Which of the 9 rubidium-doped crystals has a change in volume per atom of 0.92 %, within 0.09 %, is found by calculating candidates in turn with PBE in Quantum ESPRESSO 7.5.

From earlier calculations, the distance to the site's neighbours of every candidate is known. The values are:

\begin{tabular}{lrrr}
\hline
candidate & crystal structure & defect & mean distance to neighbours (Å) \\
\hline
K2PtF6 & P-3m1 & Rb-doped, cell of 54 atoms & 3.007 \\
BaTiO3 & R3m & Rb-doped, −1\% biaxial strain in the (0001) plane, cell of 35 atoms & 2.902 \\
KNaTiF6 & F-43m & Rb-doped, cell of 36 atoms & 3.028 \\
CsCdF3 & cubic perovskite & Rb-doped, cell of 40 atoms & 3.185 \\
KBiF6 & Ia-3 & Rb-doped, cell of 32 atoms & 2.848 \\
Cs & hcp & Rb-doped, cell of 36 atoms & 5.447 \\
KAu5 & P6/mmm & Rb-doped, cell of 36 atoms & 3.597 \\
CsK3Cl4 & C2/m & Rb-doped, cell of 32 atoms & 3.321 \\
CsLiSO4 & P6\_3 & Rb-doped, cell of 28 atoms & 3.158 \\
\hline
\end{tabular}

Within rubidium-doped crystals, earlier results show that candidates with a larger distance to the site's neighbours mostly have a smaller change in volume per atom. The next candidate is chosen accordingly.

For Rb-doped CsK3Cl4, the first candidate, the calculated change in volume per atom is −1.13 %.

The value is below the target. The next candidate, Rb-doped KBiF6, has a smaller distance to the site's neighbours of 2.848 Å and yields 2.33 %.

Linear estimate: distance to the site's neighbours about 3.041 Å. Nearest remaining candidate: Rb-doped KNaTiF6, 3.028 Å. Result: 0.94 %.

The result is within the tolerance, so this is the crystal that was looked for.